# Screening crystals that contain iodine for a given density

The task is to find, among 11 crystals that contain iodine, a crystal with a density of 8.517 g/cm³, within 0.200 g/cm³. We calculate the density for one candidate after another, with PBEsol+D3(BJ) in VASP 6.6.1.

Below, the candidates are listed with their mean atomic mass, which we know beforehand.

| candidate | structure | mean atomic mass (u) |
|---|---|---|
| LaI | NiAs type | 132.91 |
| Ba2IBrF2 | P4mm | 86.58 |
| CuI | Cmcm | 95.22 |
| KI | CsCl type | 83.00 |
| LuIO | P4/nmm | 105.96 |
| GeI2 | CdI2 type | 108.81 |
| CsSnI3 | cubic perovskite | 126.46 |
| HgI | I4/mmm | 163.75 |
| KI | rock salt | 83.00 |
| CuI | P4/nmm | 95.22 |
| NaI | rock salt | 74.95 |

In earlier results for crystals that contain iodine, crystals whose mean atomic mass is higher mostly have a density that is higher. This gives us a reasonable order in which to try the candidates.

We start the search with CsSnI3 and obtain 4.804 g/cm³. That lies below the target, so we look for a higher mean atomic mass. The choice is HgI, whose mean atomic mass is 163.75 u, and the result is 8.610 g/cm³. With this, the target of 8.517 g/cm³ is met, and the search among the crystals ends.